The lattice parameter c of Hf3Mo3C2N4 (P-3m1) as a function of pressure

For Hf3Mo3C2N4 (P-3m1), which pressure brings the lattice parameter c to 16.724 Å, give or take 0.010 Å? We find out by running r2SCAN in the unnamed code. Calculations can be done at 0, 5, 10 and 20 GPa and at no other settings.

Our first calculation is at 20 GPa, and it gives 16.510 Å. So far the result is too low. We know that pressure usually shortens the lattice parameters. That points us to 5 GPa, and this run gives 16.669 Å. A straight line through the last two runs reaches the target at about -0.2 GPa. The nearest available setting is 0 GPa, and it gives 16.730 Å. This lands close enough to 16.724 Å, and we stop.